Tuning the surface energy of TiSi2 (Fddd) through the thickness of a film with (100) faces

The question for TiSi2 (Fddd) is this: at which thickness of a film with (100) faces does its surface energy come to 1.927 J/m², within 0.007 J/m²? Calculations with PET-OMat-S in UPET 0.3.1 will tell us. The calculations, however, can be carried out only at 3.6, 4.8, 6 and 7.2 Å, so any answer has to come from among these settings.

The search opens with a run at 6 Å, which gives 2.009 J/m². We are above the target and need a second point to see which way to go. At 3.6 Å the calculation gives 1.877 J/m². Because the target sits between the results at 3.6 Å and 6 Å, we next try 4.8 Å, between those settings, and find 1.930 J/m². The result therefore lies close enough to the target of 1.927 J/m², and we stop after three runs.